The aim is to find, among 13 films that contain lithium, one with an ionisation energy of 6.38 eV within 0.10 eV. Candidates are calculated one by one using PBEsol in CP2K 2026.2. Before these calculations, all structures had been relaxed with r2SCAN.

The band gap of each candidate is known from earlier calculations and is listed below.

```
candidate         crystal structure    film  band gap (eV)
LiNbO3(11-20)                   R3c   5.1 Å           3.60
Li5NCl2(11-20)                 R-3m   5.4 Å           1.74
Li4PH(001)                   I4_1/a   9.0 Å           1.45
Li2CN2(100)                  I4/mmm   5.5 Å           3.47
Ba2Li2CS(11-20)               P-6m2   8.3 Å           0.19
Li5AlO4(010)                   Pmmn   9.6 Å           3.25
Li2MgZrO4(100)                I-4m2   4.2 Å           4.05
LiHC2O2(010)                    P-1  14.1 Å           2.96
LiBO2(010)                   P2_1/c   8.7 Å           5.33
LiGaPb2O6(10-10)              P-31m   9.3 Å           0.44
LiBC(11-20)                P6_3/mmc   8.2 Å           1.13
LiSbO3(11-20)                   R-3  10.4 Å           2.15
Li2SiO3(110)                 Cmc2_1   9.3 Å           4.29
```

The search draws on a trend seen in earlier results for films that contain lithium, where a larger band gap mostly comes with a higher ionisation energy.

1. We begin with LiHC2O2(010), which gives 6.25 eV.
2. As the value falls short of the target, a crystal with a larger band gap is chosen next. This is Li5AlO4(010), at 3.25 eV, and the result is 4.91 eV.
3. The rule of thumb fails for Li5AlO4(010), whose result lies further from the target. The band gap alone does not decide the outcome, and the search carries on. Since the value is too low, LiBO2(010) is tried next because of its larger band gap of 5.33 eV. Its result is 6.44 eV.

This is the crystal the search was looking for, so it ends here.